### Which biaxial strain in the (0001) plane brings HfTiCd2O6 (R3) to the desired density

For HfTiCd2O6 (R3), the aim was to find the biaxial strain in the (0001) plane at which the density reaches 7.430 g/cm³, to within 0.010 g/cm³. The calculations were made with PET-OMat-S in UPET. Only the settings -1, 0, +1 and +2 % can be run, and no values in between.

At 0 %, the first calculation gave 7.366 g/cm³. It is known that stretching a crystal usually lowers its density. As the value was too low, the next run used −1 %, and the result was 7.434 g/cm³. With this result the target is met within the tolerance, after two runs.